# Searching crystals that contain magnesium for a given mean nearest-neighbour distance

Target: a mean nearest-neighbour distance of 2.7198 Å, give or take 0.0300 Å. Candidates: 9 crystals that contain magnesium. Method: LDA in VASP, one crystal per run. The mean atomic mass is known for all candidates. Here it is:

```
candidate      structure  mean atomic mass (u)
MgGeO3               R-3                  29.0
MgWS4               P2/c                  56.1
Mg5ZnO6            P-3m1                  23.6
MgCuO2             P-6m2                  30.0
MgSO4                I-4                  20.1
MgIn           CsCl type                  69.6
MgCdGe      half-Heusler                  69.8
Sr2MgWO6            I4/m                  47.9
Mg2Pb3SeS4          Imm2                  87.7
```

The choice is guided by earlier results for crystals that contain magnesium, in which a higher mean atomic mass mostly meant a larger mean nearest-neighbour distance.

First candidate: Mg5ZnO6. Its mean nearest-neighbour distance comes out at 2.0818 Å. Too low. So next a crystal with a higher mean atomic mass: MgWS4, whose mean atomic mass is 56.1 u. It gives 2.3103 Å. Below target. Next is MgCdGe, with a higher mean atomic mass of 69.8 u. Result: 2.7338 Å. That fits, so the search stops with this crystal after three runs.